### The biaxial strain in the (111) plane required for a chosen density in Cs2NaBiI6 (Fm-3m)

At which biaxial strain in the (111) plane does the density of Cs2NaBiI6 (Fm-3m) come to 4.53 g/cm³, to within 0.01 g/cm³? We answer this question with PET-MAD-S 1.6 calculations in UPET. Runs may be carried out at -1.5, -0.75, 0, +0.75 and +1.5 %, and at no other settings.

We begin at 0 %, which yields 4.47 g/cm³. We know from physics that stretching a crystal usually lowers its density. With the present value too low, the appropriate next setting is -0.75 %, and the calculation there gives 4.50 g/cm³.

A straight line through the last two runs reaches the target at about -1.50 %. The nearest available setting is -1.5 %, which gives 4.54 g/cm³. The result is within the tolerance, so the target of 4.53 g/cm³ is met and no further runs are needed.